Finding the biaxial strain in the (110) plane at which BP (zinc blende) has a given mean nearest-neighbour distance

Exercise: at which biaxial strain in the (110) plane does the mean nearest-neighbour distance of BP (zinc blende) reach 1.9609 Å, within 0.0030 Å? We answer this with calculations using LDA in GPAW 26.7.0. Calculations are available only at -2.4, -1.2, 0, +1.2 and +2.4 %.

The first setting is 0 %. The value there is 1.9447 Å. We have a value that is too low. It is known that stretching a crystal usually moves its atoms apart. This points to +2.4 % as the next setting. That run gives 1.9591 Å. The target of 1.9609 Å is reached within the tolerance. The search ends after two runs.